The mean nearest-neighbour distance of Bi2Te2S (R-3m) is to be brought to 2.887 Å, within 0.007 Å, by choosing the share of Te replaced by Se. Calculations use PET-MAD-S 1.6+D3(BJ) in UPET. Only the settings 0, 25, 50, 75 and 100 % are available for calculation.

A first calculation at 100 % gives 2.867 Å.

A value that is too low at the end of the range leaves only one direction open. This was the case for the first run. The next run used 75 %. The calculation gave 2.886 Å. The deviation from 2.887 Å is within the tolerance. In total, the search took two runs.